**Finding the biaxial strain in the (001) plane that gives W5MoN6 (Imm2) the wanted density**

The question was at which biaxial strain in the (001) plane the density of W5MoN6 (Imm2) comes to 14.2 g/cm³, within 0.1 g/cm³. I answered it by calculations with PBEsol in VASP 6.6.1. Runs are possible only at the following settings: 0, +1.5, +3 and +4.5 %.

At 0 %, the first calculation gave 15.1 g/cm³. With the result too high, I relied on the fact that stretching a crystal usually lowers its density. That points towards +3 %, which gave 14.5 g/cm³. The last two runs, joined by a straight line, suggest about +4.5 %. At +4.5 %, the nearest setting available, the result was 14.2 g/cm³. With this result the target is met within the tolerance, after three runs.

For completeness, the table below gives every run, in the order in which it was carried out.

\begin{tabular}{lr}
\hline
strain (\%) & density (g/cm³) \\
\hline
0 & 15.1 \\
3 & 14.5 \\
4.5 & 14.2 \\
\hline
\end{tabular}